Aim: among 11 crystals of three elements, find one with an estimated Vickers hardness of 3.32 GPa (tolerance 0.50 GPa). Each candidate is calculated in turn with r2SCAN, using the unnamed code. Bulk modulus for each candidate, from earlier calculations:

```
candidate  structure  bulk modulus (GPa)
Si4GeSn         P3m1               78.71
GeSn2C         P-4m2               80.25
SiGe2Sn           Cm               68.29
Al3InN4        P-43m              190.51
Al2SbAs        P-4m2               64.24
In4Sb3P        P-43m               47.64
B6AsN5            Cm              293.29
AlGa2Sb3       I-4m2               54.17
GaAlAs2        P-4m2               74.17
Ga3InSb4        Amm2               49.43
In2SbP         P-4m2               53.50
```

For crystals of three elements, a higher bulk modulus has mostly gone with a higher estimated Vickers hardness in earlier results. This guides the choice here. Run 1: GeSn2C, with an estimated Vickers hardness of 7.04 GPa. The value is too high, so the next pick has a lower bulk modulus. In2SbP, with 53.50 GPa, gives 4.04 GPa. Going to a lower bulk modulus because the value is too high: In4Sb3P, bulk modulus 47.64 GPa, result 3.56 GPa. Match found: this is the crystal that was looked for. Search closed.